Task: find which of 9 crystals of space group P-3m1 has a density of 10.3 g/cm³ within 0.2 g/cm³, calculating the density with PBEsol in ABINIT for one candidate at a time.

Candidates with their known mean atomic mass:

| candidate | mean atomic mass (u) |
|---|---|
| La2SO2 | 68.4 |
| SnPb2SeS2 | 112.7 |
| CaPb2Bi2 | 174.5 |
| Al2GaN3 | 27.6 |
| Sr3ZrTi2O9 | 39.6 |
| Sn3TeSe2 | 106.9 |
| Si5Sn | 43.2 |
| PdPtTe2 | 139.2 |
| CaMg2Sb2 | 66.4 |

Guide: for crystals of space group P-3m1, earlier results show a higher density mostly where the mean atomic mass is higher.

The first candidate is Sr3ZrTi2O9, with a density of 5.3 g/cm³. Too low, hence PdPtTe2, with mean atomic mass 139.2 u, which is higher. It gives 10.8 g/cm³. A straight line through the last two results puts the target at a mean atomic mass of about 130.1 u. Nearest among those left is SnPb2SeS2 (112.7 u), which gives 7.2 g/cm³. After three runs, the search ends without a match for 10.3 g/cm³. By the results and the guiding rule, the mean atomic mass should fall between 112.7 u and 139.2 u. No untried candidate has a mean atomic mass there. The nearest result was that of PdPtTe2, at 10.8 g/cm³.